Using LDA in VASP, the strain along [11-20] under uniaxial stress was adjusted from run to run to bring the uniaxial stress of ZrN (NiAs type) to 6.242 GPa, within 0.700 GPa. The available settings are limited to -1.5, -0.75, +0.75 and +1.5 %.

At -0.75 %, the starting point, the result is -3.445 GPa. The value so far is too low. Since more stretching needs more tensile stress, the next run used +1.5 %, which gave 6.538 GPa. That lies close enough to 6.242 GPa, and the search stops after two runs.